At which pressure does the Fermi velocity of GaCu2Ir (Heusler) come to 7.31 ×10⁵ m/s, within 0.02 ×10⁵ m/s? Calculations with LDA, run in SIESTA 5.4.2, are used to find out. Results can only be obtained for 0, 5, 10, 15 and 20 GPa.

The initial calculation, at 0 GPa, returns 7.00 ×10⁵ m/s. With the first result too low at an end of the range, only one side of the settings was left to try. Setting 5 GPa came next and yielded 7.11 ×10⁵ m/s. On a linear estimate from the two latest runs, the target lies near 14.1 GPa. The nearest setting is 15 GPa, giving 7.31 ×10⁵ m/s. This lies within the tolerance, so the search ends here.

For reference, the runs are summarised here in the sequence in which they were made.

| pressure (GPa) | mean Fermi velocity (×10⁵ m/s) |
|---|---|
| 0 | 7.00 |
| 5 | 7.11 |
| 15 | 7.31 |